### Screening crystals that contain germanium by formation energy

Among 13 crystals that contain germanium, we look for a formation energy of -2.039 eV/atom within 0.100 eV/atom, running PBE calculations in CP2K 2026.2 for one candidate at a time. The following table collects the volume per atom of the candidates from earlier calculations.

```
candidate	structure	volume per atom (Å³)
W2MoSi3Ge3	C2	14.544
MoGeSnC	Pmm2	19.987
WSi2GeO8	C2/m	9.647
Ti3CoSi3Ge	Pm	14.486
Si4Ge11Sn	Pm	23.749
Ba3Ge2B6O16	P-1	12.516
Nb2VSi5Ge	I4mm	14.567
TaGe	P6_3/mmc	22.207
HfSi2Ge2Sn3O16	Pmm2	10.822
LuNi2Ge2	I4/mmm	16.013
Pd2SiGe	Pmn2_1	15.992
NbVW2Si4Ge4	Pmmm	14.681
NbWSi2Ge2	Amm2	15.178
```

For crystals that contain germanium, earlier results show that the formation energy mostly rises with the volume per atom, with a larger volume per atom giving a higher formation energy. This steers the search.

First we calculate NbVW2Si4Ge4 and obtain -0.182 eV/atom. We are above the target and move to a smaller volume per atom: WSi2GeO8, at 9.647 Å³, yields -1.972 eV/atom. With this result the crystal matches -2.039 eV/atom, and the search stops after two runs.